## Screening crystals of space group P4mm for a crystal with a given elastic constant C44

We want to find, among 11 crystals of space group P4mm, one whose elastic constant C44 is 101.80 GPa to within 3.00 GPa. Each candidate is calculated in turn with PET-OMat-S in UPET. The following table gives the volume per atom of the candidates, as found in earlier calculations.

```
candidate    volume per atom (Å³)
TiZn2Ni2Au                  13.82
Ba2Pd4Bi3P                  26.29
Sr2SnSbP2                   29.27
Co2NiCu4Pt                  12.03
Fe2Cu2SbAs                  14.89
Na2Re2AsP                   19.03
NiPdSi2                     13.02
TaAlCoRu                    14.08
Na2Al2SiSn                  23.42
CaIn2Si2                    28.47
Fe2CoNi2Pt5                 13.60
```

For crystals of space group P4mm, a larger volume per atom mostly goes with a lower elastic constant C44, as earlier results show. We use this to choose among the candidates.

For NiPdSi2, the first candidate, the result is 85.95 GPa. Since the result is too low, we move to Co2NiCu4Pt, whose volume per atom of 12.03 Å³ is smaller. Its result is 101.61 GPa. That settles the search: this crystal is the one that was looked for.